From a set of 13 films with (110) faces, a crystal with an electron affinity of 5.382 eV is sought, with a tolerance of 0.100 eV. The electron affinity is computed for one candidate at a time using PBE+D3(BJ) in VASP 6.6.1. The crystal structures used in these calculations had previously been relaxed with PBE.

The band gap of each candidate is known from earlier calculations and is listed below.

\begin{tabular}{lrrr}
\hline
candidate & crystal structure & film & band gap (eV) \\
\hline
ZnSe2(110) & Pa-3 & 9.0 Å & 0.861 \\
Si4SO7(110) & – & 12 Å, S at the surface & 3.080 \\
Na2HgO2(110) & I4/mmm & 9.8 Å & 1.917 \\
SnSiO4(110) & I4\_1/amd & 9.3 Å & 1.732 \\
SiO2(110) & rutile & 12.0 Å & 3.907 \\
HgSe(110) & zinc blende & 6.6 Å & 0.664 \\
Na2LiGaAs2(110) & Cmce & 13.9 Å & 0.709 \\
CdSe(110) & zinc blende & 13.2 Å & 1.112 \\
SnSeS(110) & Imma & 13.5 Å & 0.480 \\
Ge2N2O(110) & Imm2 & 11.8 Å & 1.685 \\
Na2ClF(110) & P4/mmm & 13.3 Å & 4.972 \\
CaO(110) & rock salt & 8.6 Å & 1.982 \\
LiBiI4(110) & Imma & 12.5 Å & 1.937 \\
\hline
\end{tabular}

The selection of candidates is guided by earlier results for films with (110) faces, in which a larger band gap mostly goes with a smaller electron affinity.

The first candidate is ZnSe2(110), whose electron affinity comes out as 4.355 eV. As the result is too low, a candidate with a smaller band gap is taken next. For SnSeS(110) (0.480 eV), the calculation gives 5.350 eV. The value agrees with the target of 5.382 eV within the tolerance, so this crystal is the one being looked for.